Among 9 crystals that contain tellurium, we search for one with a minimum direct gap of 0.658 eV within 0.060 eV, calculating each candidate separately with r2SCAN+rVV10 in VASP 6.6.1. The calculations used crystal structures that had been relaxed beforehand with HSE06.

The candidates and their known mean atomic masses are listed in the table.

| candidate | mean atomic mass (u) |
|---|---|
| CuAgHgSiTe4 (I-4) | 114 |
| CdCuAgSiTe4 (I-4) | 103 |
| CaAl2Te4 (P-42m) | 86 |
| Al2HgTe4 (P-42m) | 109 |
| Al2CdTe4 (P-42m) | 97 |
| GaAgTe2 (I-42d) | 108 |
| AlGaTeS2 (Pmm2) | 58 |
| ZnAl2Te4 (P-42m) | 90 |
| Be4CdTe5 (I-4m2) | 79 |

For crystals that contain tellurium, earlier results show that a higher mean atomic mass mostly goes with a smaller minimum direct gap, and the choice of candidates followed this trend.

ZnAl2Te4 is calculated first, with a result of 1.990 eV.

Too high, so a crystal with a higher mean atomic mass is tried: CuAgHgSiTe4, at 114 u, which gives 0.192 eV.

The last two results give a linear estimate of about 108 u for the mean atomic mass. Among the candidates left, GaAgTe2 is closest with 108 u, and its result is 0.703 eV.

This crystal is therefore the one the search was looking for.